Among 9 crystals that contain aluminium, we look for one with an electron mean free path at 300 K of 6.56 nm, within 0.50 nm. The electron mean free path at 300 K is calculated with PBEsol in the unnamed code for one candidate after another.

Below is the Fermi velocity of each candidate, taken from earlier calculations.

| candidate | structure | mean Fermi velocity (×10⁵ m/s) |
|---|---|---|
| AlCu3 | I4/mmm | 9.495 |
| TaAlCoRh | P4mm | 4.256 |
| TiAl | P4/mmm | 3.697 |
| TiTaAl2 | Pmmm | 4.217 |
| AlCu3 | Pmmm | 10.121 |
| AlCu2Pt | P-3m1 | 6.053 |
| ZrAl | Cmcm | 3.933 |
| AlCuAg2 | P3m1 | 8.578 |
| AlGaNi2 | P4/mmm | 6.927 |

A useful guide comes from earlier results for crystals that contain aluminium. Those with a higher Fermi velocity mostly have a longer electron mean free path at 300 K, so we pick candidates with this in mind.

The first candidate is TaAlCoRh, and its electron mean free path at 300 K comes out as 7.50 nm. The result is above the target. We therefore try ZrAl, with a lower Fermi velocity of 3.933 ×10⁵ m/s, and obtain 4.29 nm. The value lies below the target. Moving to a higher Fermi velocity, we calculate TiTaAl2, whose Fermi velocity is 4.217 ×10⁵ m/s, and get 6.36 nm. This crystal meets the requirement, which completes the search.